## Target maximum zone-centre phonon frequency without LO shift for C (single layer): search over strain along the line at right angles to a shortest lattice vector under uniaxial stress

This search targets a maximum zone-centre phonon frequency without LO shift of 1561.87 cm⁻¹, within 4.00 cm⁻¹, for C (single layer), varying the strain along the line at right angles to a shortest lattice vector under uniaxial stress. All runs use PBEsol in GPAW. Runs can be performed at -2, -1, 0, +1 and +2 %, and at no other setting.

Starting at +2 %, the calculation returns 1550.79 cm⁻¹.

The first run used the extreme setting at one end of the available range, and its value was already too low. Only settings on one side of it could therefore raise the value, and the next run used +1 %, which gave 1569.47 cm⁻¹. The target of 1561.87 cm⁻¹ falls between the results for +1 % and +2 %, which are neighbouring settings. Both results miss it by more than the tolerance. The nearest is +1 %, which gives 1569.47 cm⁻¹. On a straight line between the two, the target corresponds to roughly +1.4 %.